CdP2 (Pna2_1): finding the pressure that gives a chosen lattice parameter c

The task is to find the pressure that gives CdP2 (Pna2_1) a lattice parameter c of 5.064 Å, to within 0.006 Å. The lattice parameter c is calculated with PBEsol in GPAW. The available runs are limited to 0, 1, 2, 3 and 4 GPa.

A first calculation at 4 GPa gives 5.039 Å. The current value is too low. Since pressure usually shortens the lattice parameters, the setting should move accordingly. The next run uses 3 GPa. Its value is 5.067 Å. This lies within the tolerance. The search ends here. An interpolation between the runs places the exact value of 5.064 Å near 3.11 GPa.